## The elastic constant C11 of crystals that contain carbon and the search for a wanted value

Among 15 crystals that contain carbon, we look for one whose elastic constant C11 comes to 389 GPa within 20 GPa, calculating the elastic constant C11 with MACE-MPA-0 in MACE for one candidate after another. The table below gives the formation energy of every candidate, taken from earlier calculations.

```
candidate    structure  formation energy (eV/atom)
SiC        zinc blende                       -0.28
Ca3TaAs2C        P-6m2                       -0.32
TiTaC            P-3m1                       -0.64
TiNbCN            P4mm                       -1.07
TiAlCN             R3m                       -0.83
TiVC2           P4/mmm                       -0.71
ZrSiC2             R3m                        0.14
HfV5CN5           P3m1                       -0.88
HfTiCN           P-6m2                       -1.24
Si12Sn3C          P3m1                        0.17
SrZrCO            P3m1                       -1.49
Rb4AuIrC4        P-3m1                        0.03
Ba3C          P6_3/mcm                        0.36
GdB5C             P4mm                       -0.37
TaCrAlC         P6_3mc                       -0.37
```

Earlier results for crystals that contain carbon show that those with a higher formation energy mostly have a lower elastic constant C11. This guides the choice among the candidates.

For the first candidate, Rb4AuIrC4, the elastic constant C11 is found to be 39 GPa. As the last result is too low, we move to HfV5CN5, whose formation energy is lower at -0.88 eV/atom, and obtain 405 GPa. With this value inside the tolerance, the crystal in question has been found.